Goal: a minimum optical phonon frequency of 25 cm⁻¹, within 4 cm⁻¹. Candidates: 8 crystals of space group R3m that contain oxygen. Method: PET-MAD-S 1.6+D3(BJ) in UPET, one candidate per run.

We already have the mean nearest-neighbour distance of each candidate from earlier calculations. They are listed below.

```
candidate,mean nearest-neighbour distance (Å)
ZnAlGaO4,1.92
InGaZnO4,1.98
SrZrO3,2.17
SrHfO3,2.20
ZnSnO3,2.03
ZnCdO2,2.03
SrTiO3,2.08
Al2O3,1.86
```

We choose by mean nearest-neighbour distance. For crystals of space group R3m that contain oxygen, a larger mean nearest-neighbour distance has mostly gone with a lower minimum optical phonon frequency. First candidate: ZnSnO3. Result: 130 cm⁻¹. Too high. Next is SrHfO3, whose mean nearest-neighbour distance is larger (2.20 Å). The result is 26 cm⁻¹. This crystal matches the target. The search ends.